Which of 13 films that contain indium has an electron affinity of 5.10 eV, within 0.06 eV? The electron affinity is calculated for one candidate at a time, with PBEsol in SIESTA. The following table shows the mean nearest-neighbour distance for each candidate, taken from earlier calculations.

```
candidate,crystal structure,film,mean nearest-neighbour distance (Å)
InSb(11-20),wurtzite,9.4 Å,2.821
In2SbP(11-20),R3m,6.7 Å,2.629
GaInSbAs(11-20),R3m,4.4 Å,2.547
InI(010),–,"12 Å, In at the surface",3.228
Ga2InSbAs2(11-20),P3m1,6.4 Å,2.548
InN(10-10),wurtzite,6.2 Å,2.088
GaInSb2(11-20),P3m1,8.9 Å,2.701
InCuTeS(11-20),R3m,4.2 Å,2.399
GaInO3(10-10),P6_3/mmc,8.6 Å,1.980
GaInBiSb(11-20),R3m,4.5 Å,2.719
InAlSb2(11-20),R3m,8.9 Å,2.715
KInI2(010),–,"12 Å, K at the surface",3.336
CaIn2P2(11-20),P6_3/mmc,4.0 Å,2.564
```

For films that contain indium, earlier results link a larger mean nearest-neighbour distance with a smaller electron affinity in most cases. The choice of the next candidate followed this rule. The search starts with InI(010). The result is 3.08 eV. This falls short of the target. InCuTeS(11-20) is chosen next, since its mean nearest-neighbour distance of 2.399 Å is smaller. The result is 3.85 eV. This is too low. A crystal with a smaller mean nearest-neighbour distance is next. This is GaInO3(10-10), with a mean nearest-neighbour distance of 1.980 Å. It gives 5.13 eV. The crystal meets the condition. The search took three runs.